### Finding a crystal with a chosen band gap among crystals that contain zinc

Question: which of 9 crystals that contain zinc has a band gap of 0.659 eV, within 0.050 eV? The band gap is calculated one candidate at a time with PBEsol in VASP. From earlier calculations, the mean nearest-neighbour distance of each candidate is known:

| candidate | structure | mean nearest-neighbour distance (Å) |
|---|---|---|
| ZnSnS2 | Pmmm | 2.59 |
| MgZn3SeS3 | R3m | 2.35 |
| Zn2Sn2SbP3 | C2 | 2.43 |
| ZnAlPt | half-Heusler | 2.55 |
| Zn3PbS4 | R3m | 2.38 |
| ZnCu2GeTeSe3 | P1 | 2.41 |
| Zn5TeSe4 | Imm2 | 2.46 |
| Zn3PbSe2S2 | Cmm2 | 2.42 |
| Zn4AlInO7 | P6_3/mmc | 1.96 |

Earlier results for crystals that contain zinc show that those with a larger mean nearest-neighbour distance mostly have a smaller band gap. This guides the choice of the next candidate.

Starting with ZnSnS2: 0.000 eV.

To bring the value up, Zn3PbS4 is chosen for its smaller mean nearest-neighbour distance (2.38 Å). Result: 0.647 eV.

This crystal meets the target within the tolerance. The search stops here.